Which of 8 crystals of space group C2 has a band gap of 3.830 eV, within 0.200 eV? We calculate the band gap with LDA in GPAW, one candidate at a time. Earlier calculations give the mean nearest-neighbour distance for every candidate, as shown in the following table.

```
candidate  mean nearest-neighbour distance (Å)
Si2GeO6                                  1.638
Al8Cu3Rh                                 2.474
LaYTaNbO8                                1.948
Nb4AsP3                                  2.510
ZrSi2O6                                  1.656
TiSi2O6                                  1.643
HfSi2O6                                  1.655
LaYTa2O8                                 1.957
```

Earlier results for crystals of space group C2 show that those with a larger mean nearest-neighbour distance mostly have a smaller band gap. We can use this to guide our choice.

The first candidate is Al8Cu3Rh, and its band gap comes out as 0.000 eV.

We are below the target, so we go to LaYTaNbO8, whose mean nearest-neighbour distance of 1.948 Å is smaller. This gives 3.759 eV.

This is within the tolerance of the target, so this crystal is the one we were looking for.